# Which biaxial strain in the (0001) plane brings the strain normal to the plane of Zn3HgS4 (P3m1) to a set value?

At which biaxial strain in the (0001) plane does the strain normal to the plane of Zn3HgS4 (P3m1) reach -0.4 %, within 0.1 %? You answer this with PET-OMat-S calculations in UPET 0.3.1. You can run the calculation only at -1.5, -0.75, +0.75 and +1.5 %.

A first calculation at -1.5 % gives 0.9 %. So far the result is too high. We know that a crystal that is stretched in a plane usually gets thinner across it. This tells us which side to search, and the next run uses -0.75 %, which gives 0.5 %. A straight line through the two latest points meets the target at roughly +0.94 %. At +0.75 %, the nearest setting, the result is -0.5 %. With this result the search is complete.